The task is to find, among 11 crystals of space group R3, a crystal with a minimum optical phonon frequency of 71.12 cm⁻¹ within 4.00 cm⁻¹. We calculate one candidate after another with MACE-MPA-0+D3(BJ), using MACE 0.3.16. The following table gives the mean atomic mass for each candidate, which is known before the search.

```
candidate  mean atomic mass (u)
YGaIn2O6                  48.43
ScGa2InO6                 39.52
Al3InO6                   29.18
Mg2TiGeO6                 26.51
ZrPbBi2O6                 81.24
Mg2SiGeO6                 24.53
Li2SnTeO6                 35.62
TiNiCl6                   39.91
ScGa3O6                   35.01
Al3GaS6                   34.30
LaYScAlO6                 39.57
```

To choose the next candidate, I rely on earlier results for crystals of space group R3: those with a higher mean atomic mass mostly have a lower minimum optical phonon frequency.

We start with Mg2SiGeO6, whose minimum optical phonon frequency comes out at 236.68 cm⁻¹.

To bring the result down, we look for a crystal with a higher mean atomic mass. ZrPbBi2O6, at 81.24 u, gives 70.74 cm⁻¹.

This matches 71.12 cm⁻¹ within the tolerance, so the search ends here after two runs.